Among 12 crystals that contain potassium, we looked for a crystal with a minimum direct gap of 7.63 eV, within 0.20 eV. Each candidate was calculated separately with r2SCAN in VASP. We started from the formation energy of the candidates, which earlier calculations had already provided, as given below.

| candidate | structure | formation energy (eV/atom) |
|---|---|---|
| KCdF3 | cubic perovskite | −2.6800 |
| K2CaSiO4 | I-42m | −2.5463 |
| KLaHfTiO6 | F-43m | −3.4503 |
| K2S | antifluorite | −1.2630 |
| KHf2AlO6 | P4/mmm | −2.7080 |
| KTaO2 | P6_3/mmc | −2.3128 |
| K4CdP2 | R-3m | −0.4661 |
| KHf2BiS6 | P4/mmm | −1.2000 |
| K2S3 | Cmc2_1 | −0.9700 |
| K2SnI4BrCl | I4mm | −1.2620 |
| Rb2KScF6 | I4/m | −3.5813 |
| KScTeS | Pmm2 | −1.4915 |

Earlier results for crystals that contain potassium showed that those with a higher formation energy mostly had a smaller minimum direct gap, and this guided the choice of candidates.

KHf2AlO6 was taken first, and its minimum direct gap came out at 1.02 eV. Because the last result was too low, Rb2KScF6, with a lower formation energy of −3.5813 eV/atom, was calculated next and gave 7.60 eV. With this result close enough to 7.63 eV, the search among the crystals was complete.